The aim of this part is to find the biaxial strain in the (010) plane at which the band gap of CdHgPCl (Pmm2) reaches 0.78 eV, to within 0.01 eV, using PBEsol+D3 calculations in GPAW 26.7.0. The crystal structures used here had already been relaxed with PBE before these calculations were carried out. Only the settings -2.4, -1.2, 0, +1.2 and +2.4 % were available for the runs.

Starting at 0 %, the calculation returns 0.84 eV. This is too high, and one run alone does not show which way to go, so a second run was made at +2.4 %, which gives 0.94 eV. The last two runs give a straight line that meets the target at roughly −1.4 %, and the run at the closest available setting, −1.2 %, gives 0.78 eV. This is close enough to the target of 0.78 eV, so the search ended after three runs.